We want the pressure at which the lattice parameter c of GeSnN2 (I-42d) comes to 7.0831 Å, give or take 0.0400 Å. Calculations with r2SCAN in VASP should tell us. We can run the calculations at 0, 4, 8 and 16 GPa and at no other settings.

The first run, at 0 GPa, gives 7.5904 Å. So far the result is too high. We know that pressure usually shortens the lattice parameters, so that points to 4 GPa as the next setting. It gives 7.3254 Å. A linear estimate from the last two points puts the target near 7.7 GPa, so we run the closest setting, 8 GPa, and get 7.1067 Å. Good enough: it is inside the tolerance band around 7.0831 Å, so no further runs are needed.